The aim is to find, among 13 crystals that contain phosphorus, a crystal whose transverse speed of sound is 4.6 km/s to within 0.1 km/s. Candidates were calculated one after another using r2SCAN in GPAW 26.7.0. For every candidate, the mean atomic mass is known beforehand and given below.

| candidate | structure | mean atomic mass (u) |
|---|---|---|
| GaIn2AsP2 | Imm2 | 72.71 |
| GaP | wurtzite | 50.35 |
| Be2SiGeAs2P2 | P1 | 41.32 |
| AlGa2SbP2 | P3m1 | 58.36 |
| Ga2SbP | P-4m2 | 73.05 |
| AlP | wurtzite | 28.98 |
| CdSnP2 | I-42d | 73.27 |
| Zn3Al3As2PS3 | Cm | 46.17 |
| InP | zinc blende | 72.90 |
| GaP | R-3m | 50.35 |
| NaSnP | P6_3mc | 57.56 |
| Al4As3P | P-43m | 45.46 |
| Al2AsP | P-6m2 | 39.96 |

Within crystals that contain phosphorus, the mean atomic mass and the transverse speed of sound have mostly moved in opposite directions in earlier results, those with a higher mean atomic mass having a lower transverse speed of sound. The next candidate is chosen accordingly. The value obtained for GaP (R-3m), the starting candidate, is 3.7 km/s. To raise the result, a candidate with a lower mean atomic mass is needed. AlP, at 28.98 u, gives 4.6 km/s. This crystal meets the target within the tolerance and is the one sought.